The goal was to identify which of 13 crystals that contain aluminium has an effective electron mass of 1.10 mₑ to within 0.04 mₑ. For this purpose, the effective electron mass was calculated with PBE in GPAW, one candidate after another. Earlier calculations provide the minimum direct gap for each candidate, and these values are collected in the following table.

```json
[
  {"candidate": "BaZrAl2O6", "structure": "R32", "minimum direct gap (eV)": 3.1},
  {"candidate": "ScTaAl2O7", "structure": "Cmmm", "minimum direct gap (eV)": 2.1},
  {"candidate": "YAlO3", "structure": "R-3c", "minimum direct gap (eV)": 5.1},
  {"candidate": "Al3InN4", "structure": "Pm", "minimum direct gap (eV)": 2.0},
  {"candidate": "AlInO3", "structure": "R32", "minimum direct gap (eV)": 2.6},
  {"candidate": "Al3BiAs2O12", "structure": "C2", "minimum direct gap (eV)": 1.9},
  {"candidate": "AlInCu2Se4", "structure": "P-3m1", "minimum direct gap (eV)": 0.7},
  {"candidate": "AlInB2N4", "structure": "Pm", "minimum direct gap (eV)": 0.8},
  {"candidate": "AlGaInAs3", "structure": "Imm2", "minimum direct gap (eV)": 0.3},
  {"candidate": "CsAlH4", "structure": "Pnma", "minimum direct gap (eV)": 5.1},
  {"candidate": "ScAlCdTe4", "structure": "I-4", "minimum direct gap (eV)": 1.5},
  {"candidate": "CaLaAlO4", "structure": "I4mm", "minimum direct gap (eV)": 3.5},
  {"candidate": "Al3As2PO12", "structure": "C2", "minimum direct gap (eV)": 4.2}
]
```

Among crystals that contain aluminium, earlier results indicate that a larger minimum direct gap is mostly accompanied by a larger effective electron mass. This relation was used to select the next candidate.

We began with Al3InN4, for which the calculation yields 0.24 mₑ. The value falls short of the target, and we therefore selected CsAlH4, whose minimum direct gap of 5.1 eV is larger. Its calculation gives 1.08 mₑ. Its value matches the target of 1.10 mₑ within the tolerance, so this is the crystal that was sought.